### On the strain along [0001] under uniaxial stress required for a chosen volume per atom in Li3N (P6/mmm)

Using UPET at the PET-MAD-S 1.6 level, we search for the strain along [0001] under uniaxial stress at which Li3N (P6/mmm) attains a volume per atom of 10.94 Å³, to within 0.01 Å³. The search is restricted to the discrete settings -1, -0.5, 0, +0.5 and +1 %.

Starting at +1 %, we obtain 10.99 Å³. The present value is too high. Because stretching a crystal usually gives it more volume, the appropriate next setting is +0.5 %, and this yields 10.94 Å³. As this matches 10.94 Å³ within the tolerance, the procedure is complete after two runs.